Searching crystals that contain potassium for a target effective electron mass

This entry looks for an effective electron mass of 0.28 mₑ, to within 0.03 mₑ, among 12 crystals that contain potassium, calculating one candidate at a time with r2SCAN in GPAW 26.7.0. The table below collects the band gap of each candidate, known from previous calculations.

| candidate | structure | band gap (eV) |
|---|---|---|
| K2S | antifluorite | 2.8 |
| K3TaO8 | I-42m | 3.9 |
| K2PO3F | Pnma | 5.4 |
| CsKMgSe2 | P-4m2 | 2.1 |
| KPH2 | P2_1/m | 2.5 |
| K2SiF6 | Fm-3m | 8.6 |
| K2BrClO6 | R3m | 4.6 |
| K2SnPbCl6 | P4/mmm | 1.4 |
| CsKSiF6 | F-43m | 8.1 |
| CsKI2 | P-3m1 | 4.4 |
| KTi2BiO6 | Fm-3m | 1.9 |
| KPbCl3 | cubic perovskite | 2.4 |

Previous data on crystals that contain potassium link a larger band gap to a larger effective electron mass in most cases, and that steers which candidate comes next.

Starting with K3TaO8, the result is 1.53 mₑ. The result lies above the target, so the search moves to a smaller band gap. K2SnPbCl6, at 1.4 eV, gives 0.23 mₑ. A linear estimate from the last two results places the target near a band gap of 1.5 eV. The closest remaining candidate is KTi2BiO6 (1.9 eV), which gives 0.31 mₑ. This is the crystal we were looking for, so the search stops here.